### Reaching a target density in LaCuSeO (P4/nmm) by adjusting the biaxial strain in the (001) plane

We seek the biaxial strain in the (001) plane at which LaCuSeO (P4/nmm) has a density of 6.740 g/cm³, to within 0.010 g/cm³. The answer comes from PBE calculations run in CP2K 2026.2. The accessible settings are limited to -2, -1, 0, +1 and +2 %.

Starting at 0 %, the calculation returns 6.623 g/cm³. So far the value is too low. The relevant fact is that stretching a crystal usually lowers its density. Accordingly, -2 % is tried next. Its result is 6.743 g/cm³.

This lies within the tolerance of the target, and the search ends. An interpolation between the runs places the exact value of 6.740 g/cm³ near -1.95 %.